### A search by density among crystals that contain ruthenium

Which of 12 crystals that contain ruthenium has a density of 15.1 g/cm³, within 0.3 g/cm³? We calculate the density with LDA in SIESTA 5.4.2, one candidate at a time. Each candidate comes with a known mean atomic mass, as listed below:

```
candidate      structure  mean atomic mass (u)
RuO2              rutile                 44.36
PdRu              P4/nmm                103.75
RuMoGe2             P2_1                 85.57
Sr2ZrRuO6         P4/mcc                 46.35
NiRuSi2           Pmn2_1                 53.98
Ru2SiGe           Pmn2_1                 75.71
HfInIrRu           F-43m                146.65
RhRu              P4/mmm                101.99
Ru3Mo3P2              Pm                 81.63
MgRuP2               R3m                 46.83
PdPt2RuSi4            Pm                 88.75
NbRuSb      half-Heusler                105.25
```

The choice follows a trend from earlier results for crystals that contain ruthenium: those with a higher mean atomic mass mostly have a higher density. The search starts with PdRu, whose density comes out as 12.6 g/cm³. The value falls short, so the search moves to a higher mean atomic mass. HfInIrRu, at 146.65 u, returns 15.2 g/cm³. With this result, the search has found the crystal it needs.